This search looks for a formation energy of −0.73 eV/atom, within 0.10 eV/atom, among 11 crystals that contain tantalum, calculating one candidate at a time with HSE06 in the unnamed code.

From earlier calculations, the candidates have the following mean nearest-neighbour distances:

| candidate | mean nearest-neighbour distance (Å) |
|---|---|
| Ta2V (I4/mmm) | 2.7195 |
| SrTaO3 (cubic perovskite) | 2.1787 |
| HfTaNbC3 (Imm2) | 2.2417 |
| Ta5Nb (R-3m) | 2.8173 |
| TaAl5 (R32) | 2.7385 |
| Ba2TiTaO6 (Fm-3m) | 2.1833 |
| HfTaGe (I4/mmm) | 2.7569 |
| TaW2Mo3 (P4/mmm) | 2.7326 |
| Ta2S5 (Cmmm) | 2.3750 |
| TaMo3 (Fm-3m) | 2.7461 |
| Ta2WMo (Heusler) | 2.7834 |

Earlier results for crystals that contain tantalum show that a larger mean nearest-neighbour distance mostly goes with a higher formation energy. This guides the choice. The first run, on TaMo3, yields −0.12 eV/atom. A smaller mean nearest-neighbour distance should lower the result, so TaW2Mo3 (2.7326 Å) follows and gives −0.11 eV/atom. Against the rule of thumb, TaW2Mo3 lands further from the target. The mean nearest-neighbour distance alone does not decide the outcome, and the search continues. A smaller mean nearest-neighbour distance should lower the result, so Ta2V (2.7195 Å) follows and gives 0.01 eV/atom. The result for Ta2V moved away from the target, against the rule of thumb, so the mean nearest-neighbour distance is not all that counts. The search goes on. A smaller mean nearest-neighbour distance should lower the result, so Ta2S5 (2.3750 Å) follows and gives −0.68 eV/atom. That matches the target of −0.73 eV/atom, so this is the crystal sought. The search ends after four runs.